Of 8 crystals of four elements, one is sought whose band gap is 0.5 eV, within 0.1 eV. Runs use PBE in VASP, one candidate after another.

Known in advance for every candidate is its mean atomic mass, given here.

| candidate | mean atomic mass (u) |
|---|---|
| KPb2IO6 (Fm-3m) | 67.6 |
| Sr2MgReO6 (Fm-3m) | 48.2 |
| LaLuAl2O6 (P4/mmm) | 46.4 |
| NaLiLa2Se4 (P4/mmm) | 78.0 |
| CsFeMoP2 (I-4m2) | 69.3 |
| Ti2Pb4Sb2O13 (Imm2) | 65.5 |
| SrZr2SnO6 (Amm2) | 48.5 |
| InNiCuAg (P4/mmm) | 86.2 |

Among crystals of four elements, a higher mean atomic mass has mostly gone with a smaller band gap in earlier results. The search uses this as a guide, within crystals of four elements.

1. First candidate: Ti2Pb4Sb2O13. It gives 1.3 eV.
2. That is too high, so next comes a crystal with a higher mean atomic mass: NaLiLa2Se4, at 78.0 u. It gives 0.6 eV.

That result meets the target of 0.5 eV, and the search stops after two runs.